A formation energy of -0.3837 eV/atom, to within 0.0200 eV/atom, is the aim of a search among 13 crystals of 5 elements. Candidates are calculated one at a time with rev-vdW-DF2 in Quantum ESPRESSO. Values of the volume per atom, obtained in earlier calculations, are given for each candidate in the following table.

| candidate | volume per atom (Å³) |
|---|---|
| Bi4Sb4TeSe5S6 (Pm) | 27.06 |
| NbW2Mo3Se6S6 (P-62m) | 19.34 |
| Bi4Sb4Te5SeS6 (Pm) | 28.75 |
| TaNbWMoSe8 (Pmm2) | 21.34 |
| Bi2Sb2TeSe2S3 (Pm) | 27.51 |
| Ge2Sn2TeSe2S (Pm) | 26.44 |
| GeSn3AsS2Cl (Pm) | 25.07 |
| Ge2Sn2TeSeS2 (Pm) | 25.92 |
| Ge3SnAsS2Cl (Pm) | 23.59 |
| Ge2Sn2AsS2Cl (Pm) | 24.28 |
| Ge3PbTe2SeS (Pm) | 26.53 |
| Ge3SnTeSeS2 (Pm) | 24.62 |
| TiPt2SnSe6S2 (Cm) | 22.51 |

Earlier results for crystals of 5 elements show that a larger volume per atom mostly goes with a higher formation energy. This is used to guide the choice.

The first candidate is TiPt2SnSe6S2, for which a formation energy of -0.5566 eV/atom is obtained. Too low a value is obtained, so the search moves to a larger volume per atom. For Ge3SnTeSeS2, with 24.62 Å³, the result is -0.3094 eV/atom. The last two results, joined by a straight line, suggest a volume per atom of about 23.99 Å³. Among those left, Ge2Sn2AsS2Cl (24.28 Å³) is closest, and it gives -0.3890 eV/atom. This crystal matches the target of -0.3837 eV/atom, and the search is stopped.